**Which of the crystals of four elements has the wanted effective hole mass?**

Which of 11 crystals of four elements has an effective hole mass of 0.9 mₑ, within 0.1 mₑ? We calculate the effective hole mass with mBJ in VASP, one candidate at a time. The structures were not relaxed with the method used for these calculations. They come from an earlier relaxation with HSE06.

From earlier calculations we already know the band gap of every candidate, as the following table shows.

| candidate | band gap (eV) |
|---|---|
| Zr2SiGeO8 (I-4m2) | 5.725 |
| CdCu2SiTe4 (I-42m) | 0.957 |
| Sr2NbAlO6 (P4/mmm) | 1.425 |
| LuScTa2O8 (I-4m2) | 5.028 |
| Li8GeSnO8 (Amm2) | 5.282 |
| Ti2SnPbO6 (I4mm) | 1.739 |
| YSc2InN4 (P4mm) | 1.373 |
| MgNbVO6 (Cm) | 3.162 |
| Sc2AlInN4 (P4mm) | 1.096 |
| MgZn3C4N8 (R-3m) | 3.623 |
| Mg3BeGe4P8 (C2) | 1.831 |

Earlier results for crystals of four elements show that those with a larger band gap mostly have a larger effective hole mass, and we use this to guide the choice.

The search begins with YSc2InN4, for which the effective hole mass is 0.5 mₑ.

Because the last result is too low, the next choice is Mg3BeGe4P8, a crystal with a larger band gap (1.831 eV). It gives 0.4 mₑ.

With Mg3BeGe4P8, the result moved the wrong way. The rule of thumb is only a rough guide, and the band gap is not all that matters. We carry on. Since the result is below the target, the next candidate should have a larger band gap. We choose MgZn3C4N8 (3.623 eV), which gives 0.8 mₑ.

This crystal meets the target within the tolerance, and no further candidates need to be checked.